The task is to find the biaxial strain in its plane at which WMoO6 (single layer) has a band gap of 2.76 eV, to within 0.02 eV. Calculations with HSE12s, run in VASP 6.6.1, are used for this. The setting can take only the values -0.8, 0, +0.8 and +1.6 %, and each run uses one of these.

Starting at +1.6 %, the calculation gives 3.20 eV.

An extreme setting was used first, and the value it produced is above the target. Because no setting lies further out, the search proceeds inward to +0.8 %, which gives 3.06 eV.

From a linear estimate based on the last two runs, the target should be reached at roughly −0.91 %. The nearest available setting is −0.8 %, so the next run is made there. It gives 2.76 eV.

The target is reached within the tolerance after three runs, and the search ends here.

All runs described above are collected in the following table in the order of execution.

```
strain (%),band gap (eV)
1.6,3.20
0.8,3.06
-0.8,2.76
```